# Finding the biaxial strain in the (100) plane at which Hf3TiN4 (P2_1/m) reaches a given in-plane stress

At which biaxial strain in the (100) plane does the in-plane stress of Hf3TiN4 (P2_1/m) reach −13.13 GPa, within 1.00 GPa? Calculations with PET-OMat-S in UPET 0.3.1 answer this. No setting other than -2.4, -1.2, +1.2 and +2.4 % can be run.

First result: −5.97 GPa, at −1.2 %. With the value too high and given that more stretching needs more tensile stress, the search continues at −2.4 %: −12.60 GPa. That matches −13.13 GPa within tolerance, so the search stops here, after two runs.